The mean nearest-neighbour distance of Ba2TiSnO6 (P4/mmm) depends on the biaxial strain in the (001) plane. We look for the setting that gives 2.187 Å, within 0.001 Å. Each run uses r2SCAN in VASP 6.6.1. Only a fixed set of settings is available: 0, +1, +2 and +3 %.

At 0 % the calculation gives 2.172 Å. Here stretching a crystal usually moves its atoms apart. Our result is too low, so +1 % is the sensible next step. It yields 2.180 Å. A straight line through the last two runs reaches the target at about +1.9 %. The nearest available setting is +2 %. It gives 2.187 Å. This is close enough. We end the search here.

Each run from the steps above has one row in the table. The rows follow the order of the runs.

\begin{tabular}{lr}
\hline
strain (\%) & mean nearest-neighbour distance (Å) \\
\hline
0 & 2.172 \\
1 & 2.180 \\
2 & 2.187 \\
\hline
\end{tabular}